Calculations with HSE06 in VASP 6.6.1 are used to search 14 crystals of space group I4_1/amd for one with a minimum direct gap of 1.9 eV, within 0.2 eV. Only one candidate is calculated at a time.

Values of mean atomic mass, already available for all candidates, are listed here.

```
candidate,mean atomic mass (u)
LaVO4,42.31
ZrO2,41.07
BaCu2O2,59.28
SiO2,20.03
HfSiO4,45.10
ZrSiO4,30.55
YVO4,33.97
HfSiS4,55.80
TiO2,26.62
HfSiSe4,87.08
HfZnN2,67.97
ZrSiS4,41.26
ZrSiSe4,72.53
SrCu2O2,49.34
```

For crystals of space group I4_1/amd, earlier results indicate that the minimum direct gap is mostly smaller where the mean atomic mass is higher. This trend is used in choosing the next candidate. The first candidate is YVO4, and its minimum direct gap is found to be 4.6 eV. Since the result exceeds the target, the next candidate should have a higher mean atomic mass. HfSiS4 is chosen (55.80 u), and 2.9 eV is obtained. From a linear estimate based on the last two results, the target should be met at a mean atomic mass near 68.64 u. The closest candidate left is HfZnN2, with 67.97 u, for which 2.9 eV is obtained. This is too high, so a crystal with a higher mean atomic mass is taken next: ZrSiSe4, whose mean atomic mass is 72.53 u. It gives 1.9 eV. This crystal is therefore the one sought, and the search is ended.